### Which of the films that contain cadmium has the wanted net spin moment per atom

The task is to find, among 16 films that contain cadmium, one with a net spin moment per atom of 0.83 μB, to within 0.06 μB. Each candidate is calculated separately with PBEsol in VASP 6.6.1. Previous calculations provide the mean nearest-neighbour distance of each candidate. They are listed in the table below.

```
candidate         crystal structure                     film  mean nearest-neighbour distance (Å)
SmCd(110)                 CsCl type                    5.4 Å                                 3.19
Cd3Fe2O5(001)                     –  12 Å, Fe at the surface                                 2.18
MnCdTe2(11-20)                 P3m1                    4.5 Å                                 2.67
CdCoF4(010)                    Cmmm                    3.5 Å                                 2.07
MnAlCdCu(110)                  P4mm                    4.0 Å                                 2.59
La2MnGa3Cd3(111)                  –  10 Å, Cd at the surface                                 2.70
CdCoIrSi(110)                  P4mm                    4.0 Å                                 2.40
CdCu2O3(001)                      –   7 Å, Cu at the surface                                 2.13
CrCdSe2(11-20)                  R3m                    8.3 Å                                 2.49
MgMn2CdGe2(001)                   –  13 Å, Cd at the surface                                 2.56
Cd3Cu2O5(110)                     –   9 Å, Cu at the surface                                 2.01
Mn2CdO3(001)                      –   7 Å, Mn at the surface                                 2.20
Cd3Ni2O5(110)                     –   9 Å, Ni at the surface                                 1.99
Mn3Cd2S5(001)                     –  12 Å, Cd at the surface                                 2.46
Na2CdFeAs2(001)               P-4m2                   14.4 Å                                 2.77
EuCd2Sb2(10-11)                   –   7 Å, Eu at the surface                                 2.94
```

For films that contain cadmium, previous results suggest a simple guide: where the mean nearest-neighbour distance is larger, the net spin moment per atom is mostly larger as well. The candidates are picked with this in mind.

The search starts with CdCoIrSi(110), which gives 0.36 μB. The value is too low. A larger mean nearest-neighbour distance should help, so MnAlCdCu(110) (2.59 Å) is next. Its result is 0.82 μB. The search ends with MnAlCdCu(110), whose value of 0.82 μB meets the target of 0.83 μB. It took two runs.